To find the pressure that brings the volume per atom of FeSe (Cmme) to 18.141 Å³ within 0.100 Å³, runs with rev-vdW-DF2 in VASP are made at several settings. Runs could be performed at 0, 1, 2 and 4 GPa and at no other settings.

To begin with, a run at 1 GPa gives 17.838 Å³.

Here the value was too low, and pressure lowers the volume per atom. The next setting chosen on that basis was 0 GPa, giving 18.338 Å³.

For the neighbouring settings 0 GPa and 1 GPa, the results fall on either side of 18.141 Å³ and both lie outside the tolerance. 0 GPa is the closer, with 18.338 Å³. A straight line between the two results meets the target at about 0.4 GPa.